The question addressed is which biaxial strain in the (0001) plane brings the volume per atom of Na2LiCuSe2 (P-6m2) to 19.84 Å³, within 0.02 Å³. Answers are obtained from PBEsol calculations carried out in VASP. Within this study, a crystal can be evaluated at -1, -0.5, 0, +0.5 and +1 % only.

Starting at 0 %, one obtains 19.69 Å³. The result up to this point is too low. Given that stretching a crystal usually gives it more volume, the setting +1 % is examined next. It gives 19.87 Å³.

Between 0 % and +1 % the target must be crossed. The next calculation is accordingly placed at +0.5 % and gives 19.78 Å³. The settings +0.5 % and +1 % are neighbours, and the target of 19.84 Å³ lies between their results, but neither result is within the tolerance. The closer of the two is +1 %, with 19.87 Å³. A linear interpolation between them reaches the target at about +0.83 %.

For reference, all runs discussed so far are collected below, in chronological order.

```
strain (%)  volume per atom (Å³)
0                          19.69
1                          19.87
0.5                        19.78
```